Task: find the thickness of a film with (010) faces at which the surface energy of NbPt2 (Immm) reaches 2.179 J/m² within 0.020 J/m², using MACE-MPA-0 calculations in MACE 0.3.16. The available settings are 4, 6, 8 and 9.9 Å, and no others.

The first run, at 9.9 Å, gives 2.653 J/m². With the extreme setting the value is too high, which leaves settings on one side only. 6 Å comes next and gives 2.583 J/m². Still short of the target, so the next run goes further, to 4 Å, and gives 2.186 J/m². This matches 2.179 J/m² within the tolerance. The search ends after three runs.